Finding the share of Zn replaced by Mg that gives Zn4TeSe3 (Cm) a chosen band gap

At which share of Zn replaced by Mg does the band gap of Zn4TeSe3 (Cm) reach 1.95 eV, within 0.06 eV? Calculations with LDA in GPAW answer this. Runs can only be done at 0, 37.5, 62.5, 75 and 100 %.

At 75 %, the first value is 1.67 eV.

Too low so far. To learn the direction, a second run is made at 62.5 %, giving 1.54 eV.

The value moved in the wrong direction. A run on the opposite side, at 100 %, gives 1.93 eV.

This is within the tolerance, and the search ends after three runs.